The task is to find, among 8 crystals that contain mercury, one with a maximum zone-centre phonon frequency without LO shift of 218.3 cm⁻¹, within 6.0 cm⁻¹. Candidates are calculated one by one with PBE in VASP.

Earlier calculations give the bulk modulus of each candidate:

```
candidate,bulk modulus (GPa)
NaLiHg (P-6m2),18.8
Hg2SnF6 (P-31m),52.5
TiHgN2 (P3m1),125.5
Hg5Te3Se2 (Imm2),36.8
LiHgO (P4/mmm),62.9
CdHg3Te3S (Pmm2),36.9
Hg2As3I (C2/c),32.7
Zn5HgTe4Se2 (P3m1),44.0
```

For crystals that contain mercury, a higher bulk modulus mostly goes with a higher maximum zone-centre phonon frequency without LO shift. We use this to pick the next candidate. Start with Hg5Te3Se2. Result: 156.1 cm⁻¹. The result is below the target. So the next pick is Zn5HgTe4Se2, with a higher bulk modulus of 44.0 GPa. It gives 217.0 cm⁻¹. The tolerance is met, so this is the crystal we wanted.